Which of these 10 crystals of three elements has a Debye temperature of 369.9 K, within 10.0 K? The Debye temperature is calculated with PET-MAD-S 1.6 in UPET 0.3.1, one candidate at a time. The volume per atom of every candidate is already known from earlier calculations:

| candidate | volume per atom (Å³) |
|---|---|
| HfWO4 (P4/mmm) | 10.3 |
| Na2BrF (P4/mmm) | 20.5 |
| Ca3SnTe4 (Pm-3m) | 32.4 |
| CaCdF4 (Pmmn) | 13.2 |
| CuPt2W (P4/mmm) | 14.5 |
| Y5GaN6 (Cm) | 16.3 |
| In4Se5S (P1) | 28.8 |
| Si5CN8 (I-4) | 8.9 |
| Ge2SnN4 (I-42d) | 12.4 |
| GaInS3 (R32) | 20.2 |

Earlier results for crystals of three elements show that those with a larger volume per atom mostly have a lower Debye temperature. This helps decide which candidate to try next.

The first candidate is In4Se5S, with a Debye temperature of 175.0 K. The result is below the target, so the next candidate should have a smaller volume per atom. Na2BrF, with 20.5 Å³, comes out at 284.9 K. Going by a linear estimate through the last two results, the target needs a volume per atom of about 14.1 Å³. Next is CuPt2W, closest at 14.5 Å³, which gives 333.5 K. A straight line through the last two results puts the target at a volume per atom of about 10.0 Å³. Of the crystals left, HfWO4 comes nearest (10.3 Å³) and gives 542.8 K. The last two results, joined by a straight line, point to a volume per atom near 13.8 Å³. Of the remaining crystals, CaCdF4 fits best (13.2 Å³). Its result is 371.6 K. This is the crystal the search was after, found after five runs.